**Finding the biaxial strain in the (0001) plane at which TaMoTe2Se2 (P-6m2) reaches a set density of states near the Fermi level**

This search concerns TaMoTe2Se2 (P-6m2): which biaxial strain in the (0001) plane gives a density of states near the Fermi level of 0.551 states/eV per atom, within 0.010 states/eV per atom? Each run is an SCAN calculation in VASP 6.6.1. The crystal structures had been relaxed with rev-vdW-DF2 before these calculations. We can only run the calculations at 0, +1.2, +2.4 and +3.6 %.

First setting: 0 %. Result: 0.777 states/eV per atom. The value from the first run, made at the extreme setting, is too high. With only one direction left, we take +1.2 % next. The result is 0.675 states/eV per atom. A straight line through the last two runs reaches the target at about +2.7 %. The nearest available setting is +2.4 %, which gives 0.590 states/eV per atom. The step helped but was too small. A run further along, at +3.6 %, gives 0.555 states/eV per atom. With 0.555 states/eV per atom at +3.6 %, the target is met. In total we needed four runs.